Calculations with LDA in the unnamed plane-wave code are used to determine the strain along [110] under uniaxial stress at which Ti2Ag (I4/mmm) attains a Fermi velocity of 3.339 ×10⁵ m/s, to within 0.020 ×10⁵ m/s. It should be kept in mind that the available settings are restricted to -1.5, 0, +1.5 and +3 %, and no calculation can be performed between or beyond them.

A first calculation at 0 % yields 3.295 ×10⁵ m/s. This is too low, and since a single run does not show which way to go, a second run is made at +1.5 %. It gives 3.396 ×10⁵ m/s. Between 0 % and +1.5 % there is no further setting to try, and neither of them brings the result within the tolerance of the target. The closest approach is that of 0 %, which gives 3.295 ×10⁵ m/s. If the result varied linearly between the two, it would reach 3.339 ×10⁵ m/s at about +0.7 %.